At what pressure does the volume per atom of Al5AgS8 (F-43m) reach 17.790 Å³, within 0.100 Å³? This is determined by calculations with PBE in GPAW. Only the settings 0, 3, 6, 9 and 12 GPa are available for runs.

Starting at 0 GPa, the result is 18.889 Å³. As pressure lowers the volume per atom, and the present result is too high, the setting 3 GPa lies on the appropriate side. Its run gives 18.268 Å³. A linear estimate through the two latest runs gives about 5.3 GPa. The run at the nearest setting, 6 GPa, yields 17.745 Å³. The target is reached at 6 GPa, where the value is 17.745 Å³.

The following table gives every run described so far, in order of execution.

```
pressure (GPa)  volume per atom (Å³)
0                             18.889
3                             18.268
6                             17.745
```